# V (bcc): the share of V replaced by Ta for a given density

The question is which share of V replaced by Ta brings the density of V (bcc) to 6.51 g/cm³ within 0.50 g/cm³. It is answered by runs with PET-OMAD-S in UPET 0.3.1. The available settings are limited to 0, 25, 50, 75 and 100 %.

The first run is at 100 % and gives 17.01 g/cm³. The first run used an end setting. Its result is too high. So the remaining candidates all lie on one side. The run at 75 % comes next. It yields 14.87 g/cm³. That moved toward the target but stopped short. A run further on, at 50 %, gives 12.57 g/cm³.

The result is still short of the target, though it moved the right way. The next run, at 25 %, gives 9.80 g/cm³. The last step went the right way, but not far enough. The next run goes further, to 0 %. It gives 6.54 g/cm³. This matches the target of 6.51 g/cm³ within the tolerance. The search stops here.